Problem: at which share of Ta replaced by Mo does the volume per atom of TaC (rock salt) reach 10.74 Å³, within 0.04 Å³? We answer this with calculations using r2SCAN in GPAW 26.7.0. Runs are possible only at the settings 0, 25, 50, 75 and 100 %.

Step 1: run at 100 %. The value is 10.35 Å³. A first result below the target at the outermost setting leaves only one direction open. The search therefore turns to 75 % and finds 10.55 Å³. We draw a straight line through the last two results. It meets the target near 51 %. We run at 50 %, the closest setting, and get 10.75 Å³. That is close enough to 10.74 Å³. No further run is needed.